**Matching a set minimum direct gap within crystals that contain tin**

Among 15 crystals that contain tin, a minimum direct gap of 1.797 eV (tolerance 0.100 eV) is sought. Each candidate is calculated in turn with r2SCAN using VASP 6.6.1. From earlier calculations, the formation energy values are as follows.

| candidate | formation energy (eV/atom) |
|---|---|
| MgCdSnS3 (P3m1) | -0.8883 |
| ZrSnPb2O6 (I4/m) | -2.1955 |
| Cd2Sn3O8 (C2/m) | -1.6783 |
| GaSnBr5 (Immm) | -0.8190 |
| Ba3Sn2O7 (I4/mmm) | -2.6189 |
| BaSn2PbO6 (Pmm2) | -2.0471 |
| Sr2Zr3SnO9 (P4/mmm) | -3.2375 |
| Ti2SnPb3O9 (Pm) | -2.2512 |
| Sr3HfSnO7 (I4mm) | -3.1051 |
| SnSiO4 (I4_1md) | -2.2682 |
| SiGeSn2O8 (P2) | -2.0867 |
| Rb2SnBr6 (Fm-3m) | -1.5205 |
| Ge4SnTe4Se (R3m) | -0.1096 |
| MgSn2O3 (Cmm2) | -1.7573 |
| Si5Sn (P31m) | 0.1007 |

Earlier results for crystals that contain tin show that those with a higher formation energy mostly have a smaller minimum direct gap. This guides the choice.

The search starts with GaSnBr5, which gives 1.425 eV. Too low. The next choice is MgCdSnS3, whose formation energy is lower at -0.8883 eV/atom. It yields 1.544 eV. The result falls short of the target. Next is a crystal with a lower formation energy, Cd2Sn3O8 (-1.6783 eV/atom), which gives 1.833 eV. The target value 1.797 eV is met by this crystal, and the search stops.